### The density of crystals of space group R3m and selection of a candidate with the target value

Which of 12 crystals of space group R3m has a density of 4.097 g/cm³, within 0.100 g/cm³, was determined by calculating the density of the candidates one by one with PBE in the unnamed code.

The candidates are listed below together with their known mean atomic mass.

```
candidate	mean atomic mass (u)
BaCaNCl	56.72
MgZn4S5	44.61
AlInCuO4	38.48
TiTa2NbC4	68.84
Al4GaSb2As3	64.59
SiPb3	162.42
BaCaTi2O6	36.91
In3TlCdAs4Se	103.99
Si2GeN4	26.40
SiGeSn3C3	61.61
TiZnCO	35.31
Si4GeC5	24.50
```

Earlier results for crystals of space group R3m show that those with a higher mean atomic mass mostly have a higher density. This trend was used to guide the choice of candidates.

The calculation for In3TlCdAs4Se, chosen as the first candidate, yielded 5.724 g/cm³. The result lay above the target. Accordingly, a candidate with a lower mean atomic mass was selected, namely Al4GaSb2As3 (64.59 u), which gave 4.101 g/cm³. Since this result lies within the tolerance, the search was concluded with this crystal.